Finding the biaxial strain in the (10-10) plane at which Mg4ZnO5 (R-3m) reaches a target effective hole mass

We sought the biaxial strain in the (10-10) plane at which the effective hole mass of Mg4ZnO5 (R-3m) reaches 1.292 mₑ, within 0.005 mₑ, using PBE calculations in the unnamed plane-wave code. Within this study, runs can be made at -3, -1.5, 0, +1.5 and +3 % and at no other setting.

A first calculation at 0 % results in 1.257 mₑ. This is too low. Since one run does not show which direction to take, a second run was made at +1.5 %, giving 1.245 mₑ.

The linear estimate from the last two runs is about −4.4 %. Choosing the nearest setting, −3 %, gives 1.311 mₑ. A straight line through the last two runs reaches the target at about −1.7 %. The nearest available setting, −1.5 %, gives 1.294 mₑ. After four runs, the setting −1.5 % gives 1.294 mₑ, which meets the target of 1.292 mₑ.